This section determines the strain along [100] under uniaxial stress that brings the volume per atom of Y3Al2GaIn2N8 (Cm) to 12.292 Å³, to within 0.030 Å³, using r2SCAN as implemented in the unnamed plane-wave code. Calculations are available only at the settings -2.4, -1.2, 0, +1.2 and +2.4 %.

A first calculation at −2.4 % gives a value of 11.901 Å³.

It is established that stretching a crystal usually gives it more volume. Since the value so far is too low, the search moved to −1.2 %, where the calculation gave 12.004 Å³.

A straight line fitted to the previous two runs crosses the target at about +2.2 %. The next calculation uses the closest available setting, +2.4 %, and yields 12.450 Å³.

The last two results, joined by a straight line, point to about +1.1 %. Since the nearest available setting is +1.2 %, the next run is made there. It gives 12.296 Å³.

That result is within the tolerance, and the search is complete after four runs.